We searched 9 sheets that contain selenium for an electron affinity of 4.91 eV within 0.05 eV, running HSE06 in VASP on one candidate at a time. Before these calculations, the crystal structures were relaxed with PBE+D3(BJ).

Each candidate's band gap, taken from earlier calculations, is given in the table.

\begin{tabular}{lrr}
\hline
candidate & form & band gap (eV) \\
\hline
HfSnSe2S2 & 2 layers & 0.2 \\
NbSe2Br2 & single layer & 2.0 \\
InSe & turned 180°, Se over Se & 2.0 \\
MnBi2Te2Se2 & 2 layers & 1.4 \\
GeAsSe & 3 layers & 2.3 \\
Al2TeSe & 2 layers & 2.1 \\
Bi2Se2S & 3 layers & 0.8 \\
LiHf2CuSe5 & single layer & 1.2 \\
Bi2Sb2Te3Se3 & single layer & 1.1 \\
\hline
\end{tabular}

Earlier results for sheets that contain selenium showed that those with a larger band gap mostly had a smaller electron affinity, and this guided the choice. First, InSe was calculated and gave 4.21 eV. Since the result was too low, we chose MnBi2Te2Se2, with a smaller band gap of 1.4 eV. It gave 4.24 eV. This was too low, so the next candidate had a smaller band gap: Bi2Se2S, at 0.8 eV. It gave 5.03 eV. From a straight line through the two latest results, the target lay near a band gap of 0.9 eV. We took Bi2Sb2Te3Se3, at 1.1 eV, and obtained 4.44 eV. The search ended without a match. Going by the results so far and the rule that guided the search, the wanted crystal should have had a band gap between 0.8 eV and 1.1 eV, but none of the untried candidates fell in that range. The closest result was that of Bi2Se2S, at 5.03 eV.